### Finding the biaxial strain in the (001) plane that gives PbCl2 (Pnma) a set density

At which biaxial strain in the (001) plane does PbCl2 (Pnma) reach a density of 5.784 g/cm³, within 0.010 g/cm³? r2SCAN calculations in VASP 6.6.1 answer this. The calculations can be run at 0, +1.5, +3 and +4.5 % and at no other setting.

The first run, at +3 %, gives 5.598 g/cm³. Stretching a crystal usually lowers its density. With the value too low, the search moves to +1.5 %, which gives 5.689 g/cm³. The last two runs, joined by a straight line, point to about −0.1 %. At 0 %, the closest available, the result is 5.786 g/cm³. This matches 5.784 g/cm³ within the tolerance. The search ends after three runs.